Target volume per atom among crystals of space group R-3m

The question here is which of the 11 crystals of space group R-3m comes to a volume per atom of 24.95 Å³, to within 0.90 Å³. Calculations are done one candidate at a time, with PBEsol in VASP. Each candidate's mean atomic mass, known in advance, is as follows.

```
candidate  mean atomic mass (u)
AlNi3                        51
ZrTiN2                       42
KBr                          60
Sn3Pb5Se8                   126
SnSe2                        92
Nb                           93
Ti2HC                        27
Ga2SbP3                      59
Cd2SnSe3                     97
BiTe                        168
Ca2F                         33
```

For crystals of space group R-3m, earlier results link a higher mean atomic mass to a larger volume per atom in most cases, so candidates were chosen with this in mind.

First candidate: Sn3Pb5Se8, 27.64 Å³.

As the result exceeds the target, the next candidate has a lower mean atomic mass. Cd2SnSe3 (97 u) yields 24.91 Å³.

This crystal meets the target within the tolerance, and the search finished after two runs.